Objective: a mean nearest-neighbour distance of 2.474 Å ± 0.002 Å for SiGe (zinc blende), reached by adjusting the biaxial strain in the (110) plane. Method: GFN1-xTB, run in tblite 0.8.0. The available settings are limited to -1.2, 0, +1.2 and +2.4 %, and no runs are possible in between.

Starting at 0 %, the result is 2.468 Å. The result so far is too low, and stretching a crystal usually moves its atoms apart. On that basis the search continues with +2.4 %, which returns 2.479 Å. Fitting a straight line to the last two results puts the target near +1.3 %. A run at +1.2 %, the nearest available setting, yields 2.473 Å. The search ends here, since the result is close enough to the target. Total: three runs.